On the biaxial strain in the (010) plane required for a given minimum direct gap of AlGaO3 (C2/m)

Calculations with RPBE, performed in SIESTA 5.4.2, are used to determine the biaxial strain in the (010) plane at which AlGaO3 (C2/m) attains a minimum direct gap of 3.078 eV, to within 0.020 eV. The set of settings at which calculations were possible is limited to 0, +1.2, +2.4 and +3.6 %.

The starting point is +2.4 %, for which the calculation returns 2.812 eV.
This value is too low. Since a single run does not indicate in which direction to proceed, a second calculation is made at +1.2 %, which yields 2.958 eV.
A linear estimate from the last two runs places the target near +0.2 %. The closest setting that can be used is 0 %, and there the value is 3.091 eV.
This lies within the tolerance around the target of 3.078 eV, and the search ends after three runs.